# Selection of a crystal by substitution energy from germanium-doped crystals

The aim was to find which of 11 germanium-doped crystals had a substitution energy of 1.2 eV, within 0.1 eV. The substitution energy was calculated with MACE-MPA-0+D3(BJ) in MACE, one candidate at a time. The following table gives the distance to the site's neighbours of the candidates, as found in earlier calculations.

```
candidate  crystal structure                      defect  mean distance to neighbours (Å)
AlGa2As3                Imm2  Ge-doped, cell of 30 atoms                             2.44
In3P2N                    Pm  Ge-doped, cell of 24 atoms                             2.56
SrSi2                 P4_132  Ge-doped, cell of 24 atoms                             2.44
B3AsP2                  Pmm2  Ge-doped, cell of 24 atoms                             2.25
K2Be2AsP               P-6m2  Ge-doped, cell of 24 atoms                             2.22
Al4TeSeS2               P3m1  Ge-doped, cell of 32 atoms                             2.48
Ga3InSe3S               P3m1  Ge-doped, cell of 32 atoms                             2.53
Al4Te2SeS               P3m1  Ge-doped, cell of 32 atoms                             2.50
Ga2SeS                 P-6m2  Ge-doped, cell of 32 atoms                             2.39
Mg2SiSnN4                 C2  Ge-doped, cell of 32 atoms                             1.88
AlGaBiSb                 R3m  Ge-doped, cell of 28 atoms                             2.48
```

For germanium-doped crystals, earlier results showed that the substitution energy was mostly lower where the distance to the site's neighbours was larger. The search made use of this.

1. The search started with Ge-doped B3AsP2, for which the result was 2.0 eV.
2. Since the value was above the target, the search moved to a larger distance to the site's neighbours with Ge-doped Al4TeSeS2, at 2.48 Å, which gave 1.0 eV.
3. This was too low, so a crystal with a smaller distance to the site's neighbours came next: Ge-doped AlGa2As3, with 2.44 Å. It gave 1.2 eV.

This crystal met the tolerance, and the search stopped after three runs.